The search covers 15 crystals that contain arsenic. The goal is a band gap of 0.25 eV, within 0.05 eV. Each candidate is calculated in turn with WC in FLEUR. The geometries come from an earlier relaxation with LDA. The candidates and their known mean atomic mass are as follows:

\begin{tabular}{lrr}
\hline
candidate & structure & mean atomic mass (u) \\
\hline
Al3AsP2 & P3m1 & 36.3 \\
CaAgAs & P6\_3/mmc & 74.3 \\
RuAs2 & Pnnm & 83.6 \\
TaReWAsP2 & Cm & 114.6 \\
InAs & zinc blende & 94.9 \\
Ga3SbAsP & Imm2 & 72.8 \\
In3SbAsP & Imm2 & 95.4 \\
Mg4As2Se & P4/mmm & 46.6 \\
In3AsP2 & P3m1 & 80.2 \\
FeAs2 & Pnnm & 68.6 \\
NaYAsBr & R3m & 66.7 \\
SrAgAs & P6\_3/mmc & 90.1 \\
Al4AsP3 & Pmm2 & 34.5 \\
TaWMoAsP2 & Cm & 99.6 \\
GaAlAs2 & P-4m2 & 61.6 \\
\hline
\end{tabular}

The candidates are crystals that contain arsenic. In earlier results for such crystals, a higher mean atomic mass mostly went with a smaller band gap. This rule guides the search.

The search starts with TaReWAsP2. The result is 0.00 eV. The result is below the target, so a crystal with a lower mean atomic mass comes next. This is In3SbAsP, with 95.4 u. Its result is 0.00 eV. The value is too low. So the next pick is SrAgAs, whose mean atomic mass is lower, at 90.1 u. It gives 0.00 eV. That is too low. The next candidate has a lower mean atomic mass. It is In3AsP2, at 80.2 u, and it gives 0.23 eV. Its value meets the target of 0.25 eV. This is the crystal that was looked for.